### Which biaxial strain in the (0001) plane gives GeSnO4 (P-3m1) the wanted minimum direct gap

The target is a minimum direct gap of 2.04 eV for GeSnO4 (P-3m1), within 0.05 eV, and the setting to find is the biaxial strain in the (0001) plane. The runs used LDA in the unnamed plane-wave code. The setup allows runs at -2, -1, 0, +1 and +2 % and at no other settings.

Starting at 0 % gives 2.32 eV.

This is above the target, and the direction is not yet known. A second run at -1 % gives 2.57 eV.

Drawing a straight line through the last two results puts the target near +1.1 %. I ran the nearest setting, +1 %, and got 2.07 eV.

That is within the tolerance of the target, so the search ends here.